# Finding the share of Al replaced by Ga that gives Al2O3 (C2/m) the wanted band gap

Task: find the share of Al replaced by Ga at which the band gap of Al2O3 (C2/m) reaches 3.134 eV, within 0.100 eV. We answer this with WC calculations in SIESTA 5.4.2. Before these calculations, the structures were relaxed with a different method, PBEsol. The available settings are 0, 25, 50, 75 and 100 %. No other values can be used.

At 0 %, the first run gives 4.501 eV. The result of the first run, at an end setting, is too high. This leaves settings on one side only. So 25 % is the next choice. It gives 3.646 eV. A straight line through the last two points crosses the target near 40 %. The closest setting we can run is 50 %. It gives 3.094 eV. We are close enough to 3.134 eV now, so we stop. In total we made three runs.